### Selecting, from crystals of space group P6_3/mmc that contain carbon, a crystal of given volume per atom

The question considered here is which of 12 crystals of space group P6_3/mmc that contain carbon reaches a volume per atom of 15.3 Å³ to within 0.4 Å³. Calculations in VASP with PBE address it, candidate by candidate.

The mean atomic mass of each candidate is already known and is listed in the following table.

| candidate | mean atomic mass (u) |
|---|---|
| Er3RuC | 123 |
| WC | 98 |
| ZrC | 52 |
| MgC | 18 |
| ScC2 | 23 |
| Si3C | 24 |
| AlC | 19 |
| B2C | 11 |
| Hf3C2 | 112 |
| Hf3C | 137 |
| SbC2 | 49 |
| Bi2C | 143 |

Among crystals of space group P6_3/mmc that contain carbon, a higher mean atomic mass has generally been found to accompany a larger volume per atom in earlier results. The selection of candidates is guided accordingly. The first candidate is AlC, with a volume per atom of 12.2 Å³. This value is too low, so a crystal with a higher mean atomic mass is considered next: SbC2, whose mean atomic mass is 49 u. It gives 13.1 Å³. Drawing a straight line through the two most recent results, the target corresponds to a mean atomic mass of roughly 122 u. Among the candidates left, Er3RuC, with 123 u, lies closest, and its calculation gives 20.1 Å³. Since the result exceeds the target, the next candidate is chosen with a lower mean atomic mass. This is ZrC, with a mean atomic mass of 52 u, and its calculation yields 13.5 Å³. To raise the result, a candidate with a higher mean atomic mass is selected, namely WC (98 u). It yields 10.6 Å³. With WC, the result diverged from the target in spite of the rule of thumb, which suggests that more than the mean atomic mass is involved. To raise the result, a candidate with a higher mean atomic mass is selected, namely Hf3C2 (112 u). It yields 15.3 Å³. The deviation from the target lies within the tolerance. This crystal is accordingly the one sought, found after six runs.